This search looked for a crystal among 11 films that contain aluminium with an ionisation energy of 5.5 eV, within 0.1 eV. The ionisation energy was computed one candidate at a time, with PBEsol in the unnamed code.

For each candidate, the band gap was known from earlier calculations. The values were as follows.

```json
[
  {"candidate": "AlGaIn2As4(010)", "crystal structure": "Cm", "film": "8.3 Å", "band gap (eV)": 1.041},
  {"candidate": "Al3Ga2Sb5(100)", "crystal structure": "C2", "film": "19.4 Å", "band gap (eV)": 0.541},
  {"candidate": "AlGa4As3P2(100)", "crystal structure": "I-4m2", "film": "5.9 Å", "band gap (eV)": 0.169},
  {"candidate": "AlInP2(11-20)", "crystal structure": "P3m1", "film": "10.0 Å", "band gap (eV)": 1.411},
  {"candidate": "Al2In3As2P3(11-20)", "crystal structure": "R3m", "film": "4.1 Å", "band gap (eV)": 1.839},
  {"candidate": "AlIn4Sb2P3(11-20)", "crystal structure": "R3m", "film": "8.6 Å", "band gap (eV)": 1.010},
  {"candidate": "AlAuTe2(11-20)", "crystal structure": "P3m1", "film": "8.8 Å", "band gap (eV)": 1.114},
  {"candidate": "AlGa3PN3(010)", "crystal structure": "Cm", "film": "8.3 Å", "band gap (eV)": 1.223},
  {"candidate": "Al4SbP3(11-20)", "crystal structure": "R3m", "film": "8.0 Å", "band gap (eV)": 0.801},
  {"candidate": "AlGaInSb2P(110)", "crystal structure": "C222_1", "film": "5.7 Å", "band gap (eV)": 0.665},
  {"candidate": "Al4GaAs5(010)", "crystal structure": "Cm", "film": "8.0 Å", "band gap (eV)": 1.028}
]
```

Earlier results showed a trend for films that contain aluminium: those with a larger band gap mostly had a higher ionisation energy. This guided which candidate was tried. The first calculation was for Al4SbP3(11-20), and the result was 5.2 eV. This was too low, so a crystal with a larger band gap was chosen next: AlGa3PN3(010), whose band gap was 1.223 eV. It gave 5.1 eV. With AlGa3PN3(010), the value moved away from the target instead of toward it. This showed that the band gap alone did not decide the result, and the search was continued. Since the result was below the target, I moved to a larger band gap and took Al2In3As2P3(11-20) (1.839 eV). This gave 5.5 eV. This matched the target of 5.5 eV, and the search was stopped.